**Progress on screening films that contain selenium by electron affinity**

Which of these 10 films that contain selenium has an electron affinity of 3.836 eV, within 0.040 eV? We calculate the electron affinity one candidate at a time with HSEsol in VASP 6.6.1. For the geometry, we relied on structures relaxed earlier with PBEsol.

For each candidate, the band gap is known from calculations done before. The values are:

```
candidate        crystal structure                     film  band gap (eV)
ZnSe(110)              zinc blende                   10.0 Å           2.83
ZnHgSe2(100)                     –  11 Å, Se at the surface           1.66
SnPbSeS(11-20)                 R3m                    6.3 Å           0.59
Ti4SeO7(100)                     –  12 Å, Se at the surface           2.21
Cd3TeSe2(11-20)               P3m1                    6.6 Å           2.25
SnPbTeSe(11-20)                R3m                    6.6 Å           0.65
Ge2SeS(010)                     Cm                    7.7 Å           1.25
Ge5Te2Se2S(010)                 Cm                    4.0 Å           1.94
Zn2SeS(11-20)                  R3m                    3.9 Å           3.69
ZnHg2Te2Se(100)               Imm2                    4.4 Å           2.01
```

We lean on earlier results for films that contain selenium, in which a larger band gap mostly goes together with a smaller electron affinity.

We began with Zn2SeS(11-20), whose electron affinity comes out at 2.938 eV. Since we fell short, the next candidate is Ti4SeO7(100), whose band gap is smaller at 2.21 eV. It comes out at 4.960 eV. The straight line through the last two results reaches the target at a band gap of about 3.03 eV, so ZnSe(110), with 2.83 eV, is next. It comes out at 3.531 eV. To bring the value up to the target, we chose a crystal with a smaller band gap, namely Cd3TeSe2(11-20) at 2.25 eV. The result is 3.822 eV. That matches the target of 3.836 eV, so this crystal is our answer and the search is done.